## Identification of a crystal with a specified maximum zone-centre phonon frequency without LO shift among crystals of space group R3m

From a set of 8 crystals of space group R3m, a crystal with a maximum zone-centre phonon frequency without LO shift of 322.72 cm⁻¹, allowing a deviation of 20.00 cm⁻¹, is to be found. Each candidate is calculated individually in SevenNet at the SevenNet-0 level.

Values of volume per atom from earlier calculations are given for each candidate in the following table.

| candidate | volume per atom (Å³) |
|---|---|
| Ga5SbAs4 | 24.90 |
| CdHgTeS | 31.41 |
| La2PdPtBi2 | 28.28 |
| V2GeC | 11.98 |
| ScB4N5 | 7.12 |
| NaFe4BiO8 | 12.48 |
| Na2Li2SeS | 21.50 |
| Sc2Cd3O6 | 14.86 |

The choice of candidates is guided by earlier results for crystals of space group R3m, in which a larger volume per atom mostly goes with a lower maximum zone-centre phonon frequency without LO shift. As the first candidate, La2PdPtBi2 is calculated, and its maximum zone-centre phonon frequency without LO shift comes out as 110.99 cm⁻¹. A smaller volume per atom is sought in the next candidate because the last result lies below the target. This leads to Ga5SbAs4, with 24.90 Å³, which gives 217.03 cm⁻¹. Drawing a straight line through the last two points, the target should sit near a volume per atom of 21.53 Å³. Na2Li2SeS is nearest among those left, with 21.50 Å³, and comes out at 274.77 cm⁻¹. The last result falls short of the target. A candidate with a smaller volume per atom is therefore calculated: Sc2Cd3O6 (14.86 Å³), which yields 527.45 cm⁻¹. The search was concluded without a match after four runs. Based on the results obtained and the rule used to guide the search, the sought crystal is expected to have a volume per atom between 14.86 Å³ and 21.50 Å³, but none of the untried candidates falls within this range. The closest result was obtained for Na2Li2SeS, with 274.77 cm⁻¹.